The target is a minimum direct gap of 0.72 eV, with a tolerance of 0.10 eV, among 14 crystals that contain tantalum. Each candidate is calculated separately with PBE in GPAW 26.7.0. The formation energy of each candidate is already known from earlier calculations:

| candidate | structure | formation energy (eV/atom) |
|---|---|---|
| ScTaO4 | I4_1md | -3.1566 |
| Ta2Cu2O7 | C2/m | -1.8388 |
| Ba2ScTaO6 | Pmm2 | -3.1117 |
| TaNO | C2/m | -1.8754 |
| TaPb2SbO6 | Amm2 | -1.6648 |
| TaNbS5 | Pmn2_1 | -0.7227 |
| YTaO4 | I4_1md | -3.1720 |
| LaLuTa2O8 | P2 | -3.1850 |
| Ba2TaAsS6 | R-3 | -1.1744 |
| Ta3SbO10 | Amm2 | -2.3549 |
| CaTa2O6 | Fm-3m | -2.8944 |
| Ba2TaSbS6 | R-3 | -1.2300 |
| TaAlO4 | Cmmm | -2.8361 |
| Ba2TaPS6 | R-3 | -1.1199 |

Among crystals that contain tantalum, a higher formation energy has mostly gone with a smaller minimum direct gap in earlier results, so the next candidate is chosen accordingly. The search begins with CaTa2O6, which gives 2.10 eV. The last result lies above the target. Going to a higher formation energy, the choice is Ta2Cu2O7 with -1.8388 eV/atom, giving 1.04 eV. Linearly, the last two results point to a formation energy near -1.5201 eV/atom. The next candidate is TaPb2SbO6, whose formation energy of -1.6648 eV/atom is nearest, and it gives 1.50 eV. The value for TaPb2SbO6 went away from the target despite its formation energy, so that property alone does not settle it. The search goes on from here. To bring the value down, the next candidate has a higher formation energy: Ba2TaPS6 (-1.1199 eV/atom). The result is 0.73 eV. That matches the target within the tolerance, so the search stops with this crystal.